For SrO (rock salt), we vary the pressure until the minimum direct gap matches 3.17 eV within 0.01 eV. All runs use LDA (VWN) in FLEUR. The crystal structures come from a prior relaxation with PBEsol. The available settings are limited to 0, 4, 8, 12 and 16 GPa.

The search begins at 0 GPa, which gives 3.23 eV. The result at the extreme setting exceeds the target, which leaves settings on a single side. Of these, 4 GPa is the next to run, and it returns 3.17 eV. This lies within the tolerance of the target, and the search ends here.